A search was made among 11 point defects in crystals that contain nitrogen for a defect formation energy of 2.1 eV, within 0.4 eV, with each candidate calculated in turn using PET-OMat-S in UPET 0.3.1.

The following table records the outward shift of the neighbours of the candidates, taken from calculations made earlier.

```
candidate    crystal structure                                               defect  mean outward shift of neighbours (Å)
Ge2SiN4                   Imma  N vacancy (next to 2 Ge and 2 Si), cell of 27 atoms                                  0.06
TiTa2N3                 I4/mmm                  Ti-on-Ta antisite, cell of 30 atoms                                 -0.01
TaMoN2                   P-3m1                  Ta-on-Mo antisite, cell of 36 atoms                                  0.00
HfTi2N2O                  I4mm                  Ti-on-Hf antisite, cell of 30 atoms                                 -0.02
Al3Ga3In2N8                 Pm    Al-on-Ga antisite (site 1 of 3), cell of 32 atoms                                 -0.05
ZrHf3C2N2               I4/mmm   Hf vacancy (next to 2 C and 4 N), cell of 31 atoms                                  0.10
Al2GaInN4                  I-4           Al vacancy (site 1 of 2), cell of 31 atoms                                  0.27
Sc3AlN4                   R-3m                         Al vacancy, cell of 31 atoms                                  0.12
TaNbN2                   P-3m1           N vacancy (next to 6 Nb), cell of 31 atoms                                 -0.02
Hf3Nb2CN4                 R-3m    Nb-on-Hf antisite (site 2 of 2), cell of 40 atoms                                  0.05
TaW2N3                   P-62c                         Ta vacancy, cell of 35 atoms                                  0.03
```

The choice of candidates was guided by earlier results for point defects in crystals that contain nitrogen, in which the defect formation energy was mostly higher where the outward shift of the neighbours was larger. The search began with the Ta vacancy in TaW2N3, which gave a defect formation energy of 0.2 eV. Being too low, the result led to the choice of the N vacancy in Ge2SiN4, a crystal with a larger outward shift of the neighbours of 0.06 Å, which yielded 2.2 eV. This result identified the crystal that had been sought, after two runs.